The aim was to find the biaxial strain in the (0001) plane at which the density of MnSnO3 (R3c) reached 6.13 g/cm³, within 0.02 g/cm³. Each run was a PET-OMat-S calculation in UPET 0.3.1. The calculations could be set up only at the following settings: -4.5, -3, -1.5 and 0 %.

A first run was made at 0 %, giving 5.98 g/cm³. The value so far was too low. Since stretching a crystal usually lowers its density, the next run used −1.5 %, which gave 6.07 g/cm³. A linear estimate from the last two runs put the target at about −2.5 %, so the next run was at −3 %, the closest setting available. It gave 6.16 g/cm³. The search ended without a match. Settings −3 % and −1.5 % are neighbours, and their results bracketed 6.13 g/cm³, yet both fell outside the tolerance. −3 % came closest at 6.16 g/cm³, and linear interpolation placed the target near −2.5 %.